To find a crystal among 15 crystals of three elements whose elastic constant C33 is 154 GPa, within 5 GPa, we run PBEsol calculations in Quantum ESPRESSO for one candidate at a time. For each candidate the volume per atom is already known from earlier calculations. These values are collected below.

```
candidate          volume per atom (Å³)
ZrVC2 (R3m)                        13.4
CdHgS2 (R3m)                       25.1
Al4Sb3As (P3m1)                    27.5
Mg3Se2S (P3m1)                     24.9
Ba2SbCl (R-3m)                     38.2
MgCdS2 (P3m1)                      23.7
SrCa2Se3 (P-3m1)                   26.7
Tl3SbSe3 (R3m)                     29.0
Cd2TeSe (P3m1)                     31.2
CaNi2As2 (I4/mmm)                  16.1
MgZnTe2 (P-4m2)                    30.5
Al5As3P2 (I-4m2)                   21.9
Ba2NCl (R-3m)                      27.0
NaAuTe (P6_3/mmc)                  26.1
Sr2IN (R-3m)                       26.0
```

The choice is guided by a trend seen in earlier results for crystals of three elements: a larger volume per atom mostly comes with a lower elastic constant C33.

The first candidate is NaAuTe, and its elastic constant C33 comes out as 24 GPa. Since the result is too low, we move to ZrVC2, whose volume per atom of 13.4 Å³ is smaller. Its result is 281 GPa. Joining the two most recent results by a straight line, the target should lie at a volume per atom of roughly 19.7 Å³. We therefore try Al5As3P2 (21.9 Å³) and obtain 115 GPa. Being below the target, this points to a smaller volume per atom, so we try CaNi2As2 at 16.1 Å³. It yields 157 GPa. That settles the search: this crystal is the one that was looked for.